The task is to find, among 11 films that contain copper, one whose net spin moment per atom equals 0.42 μB within 0.01 μB. Each candidate is calculated in turn with the unnamed plane-wave code at the PBEsol level.

The table below lists the candidates together with their density of states near the Fermi level, as obtained in earlier calculations.

| candidate | crystal structure | film | DOS within 0.2 eV of the Fermi level (states/eV per atom) |
|---|---|---|---|
| CoCu3(11-20) | R-3m | 6.2 Å | 0.70 |
| Ti3CuAu2(110) | – | 7 Å, Cu at the surface | 1.12 |
| Nb2Cu3O8(001) | P-1 | 11.5 Å | 0.19 |
| Sr2CoCu2S2O2(100) | I4/mmm | 5.7 Å | 0.33 |
| AlCoCu3(100) | – | 7 Å, Al at the surface | 0.57 |
| Al9Co8CuRu2(101) | – | 11 Å, Cu at the surface | 0.66 |
| CoCuAg2(010) | C2/m | 6.7 Å | 0.83 |
| CoCu2(100) | C2/m | 18.4 Å | 0.98 |
| Al3Co3Cu3Ir(11-20) | – | 8 Å, Co at the surface | 0.73 |
| Co6Cu(11-20) | R-3m | 6.1 Å | 1.08 |
| CuWO4(010) | P2/c | 5.5 Å | 0.24 |

The choice is guided by earlier results for films that contain copper, in which the net spin moment per atom is mostly larger where the density of states near the Fermi level is higher. A first calculation is made for CoCuAg2(010), giving 0.44 μB. Too high a value calls for a lower density of states near the Fermi level, and Al3Co3Cu3Ir(11-20), with 0.73 states/eV per atom, is calculated next, yielding 0.43 μB. The crystal looked for is thus identified, its result matching the target of 0.42 μB.